### Looking through crystals of space group P-3m1 for a set value of elastic constant C11

Which of these 10 crystals of space group P-3m1 reaches an elastic constant C11 of 111.0 GPa, within 10.0 GPa? We find out by running PET-OMAD-S in UPET on one candidate after another.

For reference, these are the mean nearest-neighbour distances of the candidates from earlier calculations.

```
candidate  mean nearest-neighbour distance (Å)
La3C2I                                    2.75
Pd3Si2                                    2.48
W2MoO9                                    1.90
ZnAl2Pt                                   2.53
Lu2ScZn9                                  2.85
V2C                                       2.01
Ge3SeS2                                   2.70
Zr2RuN3                                   2.20
ZrCu2N2                                   2.12
Zr3CN2                                    2.28
```

Earlier results give a guide for crystals of space group P-3m1: when the mean nearest-neighbour distance is larger, the elastic constant C11 is mostly lower.

The first candidate is V2C, and its elastic constant C11 comes out as 426.9 GPa. Above the target, so we choose Ge3SeS2, whose mean nearest-neighbour distance of 2.70 Å is larger, and obtain 116.0 GPa. This is the crystal we were looking for, found after two runs.